# Matching a set elastic constant C44 among crystals of space group P3m1

Among 12 crystals of space group P3m1, the search looks for an elastic constant C44 of 19.1 GPa, within 1.0 GPa. Each candidate is calculated in turn with PBEsol in VASP. The table lists the volume per atom of every candidate, taken from earlier calculations.

| candidate | volume per atom (Å³) |
|---|---|
| MgBeO2 | 9.425 |
| ZnCdNiSn | 18.573 |
| AlInBiP | 28.431 |
| LuCuS2 | 18.777 |
| ZnHg2Te3 | 32.340 |
| Rb2KTaNb2O9 | 13.108 |
| AlIn2As3 | 26.366 |
| AlGa5As2N4 | 14.562 |
| Zn2CdTe3 | 29.960 |
| CoNiRu | 11.548 |
| Zn2CdHgSe4 | 25.423 |
| AlTlAsP | 24.875 |

Among crystals of space group P3m1, a larger volume per atom has mostly gone with a lower elastic constant C44 in earlier results, and the choice follows this. For CoNiRu, the first candidate, the result is 112.5 GPa. Too high, so next is ZnHg2Te3, with its larger volume per atom (32.340 Å³). It comes out at 14.7 GPa. The last two results, on a straight line, call for a volume per atom near 31.405 Å³. Zn2CdTe3 comes closest with 29.960 Å³ and gives 17.1 GPa. On a straight line through the last two points, the target lies near a volume per atom of 27.977 Å³. AlInBiP (28.431 Å³) is nearest and yields 18.8 GPa. That matches the target of 19.1 GPa, so this is the crystal sought. The search ends after four runs.